Calculations with PBE, performed in Quantum ESPRESSO 7.5, are used to locate the pressure at which SiO2 (rutile) has a change in volume per atom of −2.202 %, within 0.100 %. Calculations are available only at the following settings: 3, 6, 9 and 12 GPa.

Starting at 12 GPa gives a value of −4.046 %. With the extreme setting of the first run giving too low a result, every remaining candidate lay on a single side of it. Of these, 6 GPa was tried next, and the calculation returned −2.156 %. The value is acceptably close to −2.202 %, and no further runs are required. Between the runs, the value should pass through exactly −2.202 % at approximately 6.15 GPa.